Which biaxial strain in the (001) plane gives GaWP (C2) a mean nearest-neighbour distance of 2.4651 Å, within 0.0020 Å? Calculations with MACE-MPA-0 in MACE settle this. The workflow accepts only 0, +1.5, +3 and +4.5 % as settings, so the answer has to come from this list.

Our first run uses 0 % and returns 2.4827 Å. Our first run sits at an extreme setting, and its value comes out too high. Only settings on one side remain, so we try +3 % next, which gives 2.4519 Å. Fitting a straight line to the last two runs puts the target near +1.7 %. We take +1.5 %, the closest setting, which yields 2.4656 Å. The result falls within the tolerance, and we stop after three runs.